Search over shear strain between [100] and [001] for a target mean nearest-neighbour distance of NbW2Mo (Pmmm)

Which shear strain between [100] and [001] gives NbW2Mo (Pmmm) a mean nearest-neighbour distance of 2.726 Å within 0.002 Å? Calculations with PBEsol in VASP answer this. Only 0, +1.12, +2.25 and +3.38 % can be used as settings for the runs.

The first run, at +1.12 %, gives 2.740 Å.
The result is above the target. A run at +2.25 % shows which way to move, giving 2.726 Å.
That matches the target of 2.726 Å within the tolerance, and the search stops here.